The volume per atom of Hf5Se4S6 (Cm) depends on the biaxial strain in the (001) plane, and the task is to find the setting at which it equals 22.1 Å³ within 0.1 Å³. All calculations use SevenNet-0+D3(BJ) in SevenNet 0.13.0. Runs can be carried out only at -3, -2, -1 and 0 %, so the answer has to be found among these settings.

At 0 %, the first run gives a value of 22.4 Å³. Stretching a crystal usually gives it more volume, as is known from physics. With the current value too high, this fixes the side on which the next setting lies, and -2 % was therefore run. Its result was 21.8 Å³. By a linear estimate from the two most recent runs, the target lies at about -1.0 %. The calculation at the nearest available setting, -1 %, gives 22.1 Å³. This is close enough to the target to end the search, which took three runs in total.